# Dependence of the minimum direct gap of BiTeI (single layer) on biaxial strain in its plane

The biaxial strain in its plane at which the minimum direct gap of BiTeI (single layer) reaches 1.80 eV, within 0.01 eV, is sought by calculations with PBE in GPAW. Only the settings -0.75, 0, +0.75 and +1.5 % are available for runs.

A first run is made at 0 % and gives 1.87 eV. This is too high, and one run does not show which way to go, so a second run is made at +0.75 %. It gives 1.84 eV. A linear estimate from the last two runs places the target at about +1.75 %. The run is made at +1.5 %, the nearest available setting, and gives 1.77 eV. Neither +0.75 % nor +1.5 % gives a result within the tolerance, although the target of 1.80 eV lies between them and no setting exists between the two. The best of them is +1.5 %, at 1.77 eV. A straight line between their results meets 1.80 eV at about +1.18 %.